Objective: one of 13 films that contain zirconium with a density of states near the Fermi level of 0.43 states/eV per atom, to within 0.03 states/eV per atom. Method: PBEsol in Quantum ESPRESSO, one candidate per run.

From earlier calculations, the candidates have the following mean nearest-neighbour distances:

| candidate | crystal structure | film | mean nearest-neighbour distance (Å) |
|---|---|---|---|
| ZrNi(010) | Cmcm | 9.9 Å | 2.602 |
| ZrHfAu(001) | – | 12 Å, Zr at the surface | 2.913 |
| Zr2Ti2CN3(11-20) | R3m | 6.3 Å | 2.032 |
| Zr2HfN3(010) | Immm | 4.5 Å | 2.204 |
| ZrGe(001) | rock salt | 10.8 Å | 2.666 |
| Zr4AlPb(11-20) | P-6m2 | 10.0 Å | 2.869 |
| Zr2CS(11-20) | P6_3/mmc | 6.8 Å | 2.305 |
| LiZr(100) | P4/nmm | 4.5 Å | 2.952 |
| Zr3Hf2C2N3(010) | Immm | 4.6 Å | 2.194 |
| Zr2HfCN2(010) | Imm2 | 4.6 Å | 2.200 |
| ZrNbN2(11-20) | P-6m2 | 4.6 Å | 2.035 |
| Zr2GaSb(010) | Amm2 | 3.9 Å | 2.746 |
| ZrHfCN(11-20) | R3m | 6.5 Å | 2.133 |

The selection is guided by earlier results for films that contain zirconium: in these, mean nearest-neighbour distance and density of states near the Fermi level mostly increase together.

Initial candidate: LiZr(100), with 1.08 states/eV per atom. The next candidate, Zr2CS(11-20), has a smaller mean nearest-neighbour distance of 2.305 Å, chosen because the last result was too high. Its result is 0.55 states/eV per atom. From a linear fit to the last two results, the target corresponds to a mean nearest-neighbour distance near 2.159 Å. ZrHfCN(11-20), at 2.133 Å, is calculated next: 0.48 states/eV per atom. This is above the target, so the next candidate has a smaller mean nearest-neighbour distance: ZrNbN2(11-20), with a mean nearest-neighbour distance of 2.035 Å. It gives 0.77 states/eV per atom. For ZrNbN2(11-20), the deviation from the target increased against expectation. Mean nearest-neighbour distance alone does not determine the outcome. Since the result is too high, the next candidate has a smaller mean nearest-neighbour distance. Zr2Ti2CN3(11-20), with 2.032 Å, gives 0.42 states/eV per atom. With this result, the crystal matching the target of 0.43 states/eV per atom is found.